For 10 crystals of four elements, the question is which one reaches a density of 7.54 g/cm³ within 0.20 g/cm³. One candidate after another is calculated with MACE-MPA-0, using MACE. Each candidate's mean atomic mass, known beforehand, is given in the following table.

```
candidate,structure,mean atomic mass (u)
Ti2CoWSi4,Pm,56
MgZn2CuO4,Cm,35
CsNa2BO3,Pmmn,34
ZrFe6SiGe5,P-6m2,63
Al3GaAsP3,R3m,40
Al4CoPtIr2,Cmmm,93
Mg6ZnCdSe8,C2/m,60
La4ZrHf2O12,R-3,63
Mg2CdCu3O6,Cm,37
Ta2WSi4Ge,Pmm2,91
```

Earlier results for crystals of four elements show that those with a higher mean atomic mass mostly have a higher density, and this guides the choice.

The first candidate is Ti2CoWSi4, with a calculated density of 6.84 g/cm³. The value is below the target. Moving to a higher mean atomic mass, the search turns to ZrFe6SiGe5 (63 u), which gives 7.69 g/cm³. In total two runs were needed to find the crystal that was looked for.